Which of 12 crystals that contain nickel has a density of states near the Fermi level of 0.57 states/eV per atom, within 0.03 states/eV per atom? The density of states near the Fermi level is calculated with v2-sregTM in VASP 6.6.1, one candidate at a time. All calculations used structures relaxed earlier with r2SCAN.

Known mean atomic mass of the candidates:

| candidate | mean atomic mass (u) |
|---|---|
| NiPd2Sn (Heusler) | 98 |
| Co7Ni2 (P-31m) | 59 |
| Mn4Al5Ni (P4/mmm) | 41 |
| Ti2NiMo (Heusler) | 63 |
| Mn4Ga5Ni (P4/mmm) | 63 |
| Ni3Sn (Fm-3m) | 74 |
| Ni2Ir7 (P-31m) | 163 |
| Mn4In5Ni (P4/mmm) | 85 |
| Ni2Rh7 (P-31m) | 93 |
| TiAl2NiCu4 (Pmmm) | 52 |
| NiPt (P4/mmm) | 127 |
| Fe7Ni2 (P-31m) | 56 |

Within crystals that contain nickel, earlier results show mean atomic mass and density of states near the Fermi level mostly rising together, a higher mean atomic mass with a higher density of states near the Fermi level. This guides the search. The search starts with Fe7Ni2, which gives 0.83 states/eV per atom. The value lies above the target, so Mn4Al5Ni is chosen for its lower mean atomic mass, 41 u. It yields 0.49 states/eV per atom. Following a linear estimate, the target should lie at a mean atomic mass of about 45 u. No remaining crystal is closer to this than TiAl2NiCu4, at 52 u. Its result is 0.59 states/eV per atom. The result is within the tolerance. This crystal is the one sought, found after three runs.